The aim is to find the pressure at which the c-axis phonon-limited resistivity at 300 K of TiAl (P4/mmm) reaches 29.8 μΩ cm, within 0.2 μΩ cm. Calculations with PBEsol in the unnamed plane-wave code are used to answer this. Runs can be carried out at 0, 2, 4, 6 and 8 GPa, and at no other settings.

The first run, at 0 GPa, gives 30.9 μΩ cm.
Because the opening run at the extreme end of the range already produced a value above the target, the search could move in one direction only. At 2 GPa the result was 29.8 μΩ cm.
In total two runs were needed, as this result falls within the tolerance.